At which pressure does the lattice parameter a of Rb2O (antifluorite) reach 6.6983 Å, within 0.0070 Å? We answered this with calculations using SCAN in VASP 6.6.1. Calculations are available only at 0, 0.5, 1, 1.5 and 2 GPa, so the answer is limited to these settings.

The search began at 0 GPa, where the value is 6.7346 Å.

It is known that pressure usually shortens the lattice parameters. As the value so far is too high, the search turned to 0.5 GPa, where the result was 6.6973 Å. The target, 6.6983 Å, is thus reached within the tolerance after two runs, and the search ends.